### Mean nearest-neighbour distance of InCuSe2 (I-42d) as a function of strain along [001] under uniaxial stress

For InCuSe2 (I-42d), the strain along [001] under uniaxial stress is sought at which the mean nearest-neighbour distance equals 2.5020 Å to within 0.0004 Å. Each run uses PBE in VASP. The available settings are limited to -2, -1, 0, +1 and +2 %.

At 0 %, the first run yields 2.4998 Å. It is known that stretching a crystal usually moves its atoms apart. With the value so far too low, the search moves to +1 %, which yields 2.5020 Å. With this result inside the tolerance, the search is complete after two runs.